### Which share of Ti replaced by Sn gives TiO2 (rutile) the density I wanted

I searched for the share of Ti replaced by Sn at which the density of TiO2 (rutile) comes to 6.321 g/cm³, with a tolerance of 0.100 g/cm³, running HSE06 in VASP 6.6.1. Runs are only possible at 0, 25, 50, 75 and 100 %, so I'll stick to those.

I started at 25 % and got 5.021 g/cm³. The value is below the target, and with a single point I can't tell the direction, so I tried 50 % next, which gives 5.701 g/cm³. From a linear estimate on the last two runs, the target should be at about 73 %. I went with 75 %, the nearest option, and it gives 6.333 g/cm³. This is close enough to 6.321 g/cm³, so no further runs were needed.